Our goal is a crystal with a maximum zone-centre phonon frequency without LO shift of 1011.8 cm⁻¹, allowing 30.0 cm⁻¹ either way. There are 9 crystals of three elements to choose from, and each calculation, done with PET-OMAD-S in UPET 0.3.1, covers one of them.

For every candidate the mean atomic mass is already known. Here it is:

```
candidate	structure	mean atomic mass (u)
PtRuW2	Pmm2	166.0
PdPt3Ge4	Pm	122.8
Li3PO4	Pnma	14.5
Si5PbN8	F-43m	32.8
Na6SiTe	Pmmm	36.7
TiAlAu2	Heusler	117.2
GaAg6Sb	Pmm2	104.8
Pd3Pt5Si8	Pm	95.0
Ag2ICl	P3m1	94.5
```

Earlier results for crystals of three elements show that those with a higher mean atomic mass mostly have a lower maximum zone-centre phonon frequency without LO shift. We use this to guide the choice.

As a first try we take PtRuW2. The calculated maximum zone-centre phonon frequency without LO shift is 203.1 cm⁻¹.

This is too low, so a crystal with a lower mean atomic mass is chosen next: Na6SiTe, with a mean atomic mass of 36.7 u. It gives 244.4 cm⁻¹.

Being below the target, the result points to a lower mean atomic mass. For Li3PO4 (mean atomic mass 14.5 u), the calculation gave 1112.8 cm⁻¹.

The last two results define a straight line that meets the target at a mean atomic mass of around 17.1 u. The nearest remaining crystal is Si5PbN8 (32.8 u), which gives 1017.3 cm⁻¹.

This crystal meets the target, and we have found it after four runs.